Among 12 crystals that contain niobium, one with a formation energy of -0.27 eV/atom, within 0.04 eV/atom, is sought. Calculations use PBE in VASP 6.6.1, for one candidate at a time. For each candidate, the mean nearest-neighbour distance is known from earlier work. The table collects these results.

| candidate | mean nearest-neighbour distance (Å) |
|---|---|
| NbVC2 (Imma) | 2.15 |
| Sr4Nb2O9 (P-3m1) | 2.13 |
| ZrHfNb2WN5 (Imm2) | 2.19 |
| Nb4WC5 (R-3m) | 2.22 |
| TiNbSi4 (F222) | 2.55 |
| ZrNb2N3 (I4/mmm) | 2.20 |
| Nb3Ga3N8 (Pm) | 1.94 |
| NbMn2AlS6 (R3) | 2.41 |
| ZrNb2N3 (Immm) | 2.21 |
| TaNb3 (Fm-3m) | 2.87 |
| TaNb3Ru4 (Cmmm) | 2.69 |
| NbN (I4_1md) | 2.22 |

In earlier results for crystals that contain niobium, the mean nearest-neighbour distance and the formation energy mostly rise together. A larger mean nearest-neighbour distance thus points to a higher formation energy. This guides the choice. For Sr4Nb2O9, the first candidate, the formation energy is -2.89 eV/atom. Too low. The next candidate should have a larger mean nearest-neighbour distance. TaNb3Ru4, at 2.69 Å, gives -0.29 eV/atom. This crystal meets the target of -0.27 eV/atom. No more candidates need testing.